Finding the biaxial strain in the (001) plane at which AlGa3In4As2P6 (Pm) reaches a target mean nearest-neighbour distance

At what biaxial strain in the (001) plane is the mean nearest-neighbour distance of AlGa3In4As2P6 (Pm) 2.451 Å, to within 0.001 Å? We find out with SevenNet-l3i5 calculations in SevenNet. Runs are possible only at -2.4, -1.6, -0.8 and 0 %.

The first run, at 0 %, gives 2.469 Å.
The current result is too high. It is known that stretching a crystal usually moves its atoms apart. This points to -1.6 %, which gives 2.457 Å.
A straight line through the last two results puts the target at roughly -2.40 %. At -2.4 %, the nearest setting available, the value is 2.451 Å.
This lies within the tolerance, so the search ends after three runs.